I looked for one of 10 crystals of the Cu3Au type with a net spin moment per atom of 1.1 μB within 0.1 μB, calculating the candidates one by one with r2SCAN in GPAW 26.7.0. The crystal structures themselves come from an earlier relaxation with PBEsol.

For each candidate, the density of states near the Fermi level is known from earlier work, and I've listed it below.

| candidate | DOS within 0.2 eV of the Fermi level (states/eV per atom) |
|---|---|
| AlFe3 | 0.4 |
| VPt3 | 0.9 |
| FeNi3 | 0.6 |
| Ni3Pt | 1.2 |
| Fe3Ge | 0.5 |
| CoPt3 | 0.8 |
| VPd3 | 0.8 |
| FePt3 | 0.7 |
| MnNi3 | 0.5 |
| GaFe3 | 0.4 |

Within crystals of the Cu3Au type, earlier results point to a smaller net spin moment per atom for those with a higher density of states near the Fermi level in most cases, so I used that as a guide. The first candidate was VPt3, with a net spin moment per atom of 0.3 μB. Being below the target, this pointed towards a lower density of states near the Fermi level, so I took Fe3Ge next, with a density of states near the Fermi level of 0.5 states/eV per atom, and got 1.9 μB. A linear estimate based on the last two runs points to a density of states near the Fermi level of about 0.7 states/eV per atom, so I took FePt3, whose density of states near the Fermi level of 0.7 states/eV per atom is the nearest remaining. It gave 1.2 μB. This crystal fits the target, so no further candidates needed checking.